**Candidate sheets that contain hafnium for a prescribed band gap**

The search covers 10 sheets that contain hafnium. The target is a band gap of 0.958 eV with a tolerance of 0.040 eV, and each candidate is calculated singly with PBE+D3(BJ) in GPAW.

Earlier calculations give the mean nearest-neighbour distance of each candidate. The values are listed below.

| candidate | form | mean nearest-neighbour distance (Å) |
|---|---|---|
| HfSn3S8 | 2 layers | 2.5658 |
| ZrHf3Se3S5 | 2 layers | 2.5751 |
| ZrHf2Te3Se3 | 2 layers | 2.7344 |
| HfSeS | parallel, S over Se | 2.5866 |
| ZrHfTiSe6 | single layer | 2.6031 |
| HfSn2S6 | 2 layers | 2.5611 |
| HfTeS2 | 2 layers | 2.5783 |
| ZrHf2Se6 | 3 layers | 2.6727 |
| Zr2HfS6 | 2 layers | 2.5487 |
| Hf2As2IBr | single layer | 2.7051 |

Earlier results for sheets that contain hafnium show that the mean nearest-neighbour distance and the band gap mostly move in opposite directions. This trend guides the choice of candidates. The search starts with HfTeS2, which gives 0.000 eV. The value falls short of the target, so the search moves to a smaller mean nearest-neighbour distance. The next candidate, HfSn2S6, has 2.5611 Å. It yields 0.969 eV. This is the crystal that was looked for. No further candidate needs to be examined.